### Al3B2As3P2 (R3m): adjusting biaxial strain in the (11-20) plane to reach a given minimum direct gap

This entry determines, by PBE calculations in VASP, the biaxial strain in the (11-20) plane at which Al3B2As3P2 (R3m) attains a minimum direct gap of 0.482 eV within 0.007 eV. Calculations can be done at -3, -2, -1 and 0 % and at no other settings.

Beginning with 0 %, I get 0.625 eV. I began at an extreme setting, and the value came out too high. That leaves the settings on a single side, and of these I take -2 % next. The result is 0.535 eV. A straight line through the last two runs reaches the target at about -3.2 %. The nearest setting available is -3 %, which gives 0.478 eV. This is within the tolerance, so I stop here.

All runs mentioned above appear in the following table in the order of their making.

| strain (%) | minimum direct gap (eV) |
|---|---|
| 0 | 0.625 |
| -2 | 0.535 |
| -3 | 0.478 |